**Which of the tin-doped crystals has the substitution energy we want**

Our task is to find, among 12 tin-doped crystals, a crystal with a substitution energy of 1.07 eV, within 0.20 eV. Each candidate gets its own PET-OMat-S calculation in UPET 0.3.1. Here is the change in volume per atom for each candidate, taken from earlier calculations.

```
candidate,crystal structure,defect,change in volume (%)
MgZnAl4O8,Cm,"Sn-doped, cell of 28 atoms",4.894
AlIn5As2P4,P3m1,"Sn-doped, cell of 48 atoms",0.932
AlGaIn2As4,I-4,"Sn-doped, cell of 32 atoms",1.986
Al3In2CuO8,Cm,"Sn-doped, cell of 28 atoms",1.440
FeSb3,Im-3,"Sn-doped, cell of 32 atoms",0.327
LiFeAs,P4/nmm,"Sn-doped, cell of 24 atoms",2.319
TaPO5,C2/c,"Sn-doped, cell of 28 atoms",4.259
GaAlAs2,P-4m2,"Sn-doped, cell of 32 atoms",1.661
BaMg2Ge2,I4/mmm,"Sn-doped, cell of 25 atoms",1.264
AlBSb2,P3m1,"Sn-doped, cell of 36 atoms",-0.492
KNa3Al2In2,P-4m2,"Sn-doped, cell of 32 atoms",0.626
Sc5GaN6,C2/m,"Sn-doped, cell of 24 atoms",0.802
```

Earlier results for tin-doped crystals show that those with a larger change in volume per atom mostly have a higher substitution energy. We use that to pick which candidate to try.

Our first calculation, for Sn-doped KNa3Al2In2, gives a substitution energy of −0.24 eV. Since we're below the target, we try Sn-doped GaAlAs2, with its larger change in volume per atom of 1.661 %. It gives 0.85 eV. A straight line through the last two results puts the target at a change in volume per atom of about 1.870 %. Of the crystals left, Sn-doped AlGaIn2As4 comes nearest, at 1.986 %, and gives 0.98 eV. This crystal meets 1.07 eV, and we need to look no further.